This search seeks the biaxial strain in the (0001) plane for which AlGaIn2O6 (P-6m2) has a static permittivity of 13.13, with a tolerance of 0.09. Each run is a PBEsol calculation performed in VASP. Within this study, a crystal can be evaluated at 0, +1.2, +2.4 and +3.6 % only.

At 0 %, the initial calculation yields 11.40. The first run lay at the limit of the available settings, and its value is too low. Of the settings left, +2.4 % is taken next. The result is 12.34. A straight line through the last two results reaches the target at about +4.4 %. The nearest available setting, +3.6 %, gives 13.18. This agrees with the target of 13.13 within the tolerance, and the search ends after three runs.